The search concerns Nb4AlRuC2 (P-3m1): which shear strain between [0001] and [11-20] gives a mean nearest-neighbour distance of 2.282 Å, within 0.002 Å? It is carried out with LDA in VASP. The available settings are limited to 0, +2.25, +4.5 and +6.75 %.

At 0 %, the first result is 2.310 Å. The result from the first run, made at one end of the settings, is too high. The search is thus confined to one side, and +2.25 % follows. The value obtained is 2.299 Å.

A straight line through the two latest results meets the target at about +5.7 %. The setting +6.75 % is taken as nearest and gives 2.276 Å. The target lies between the results at +2.25 % and +6.75 %. Next, +4.5 % is run, between the two, giving 2.287 Å. +4.5 % and +6.75 % are neighbouring settings. The target of 2.282 Å lies between their results, but neither is within the tolerance. The closest is +4.5 %, with 2.287 Å. Linear interpolation between the two results puts the target at about +5.5 %.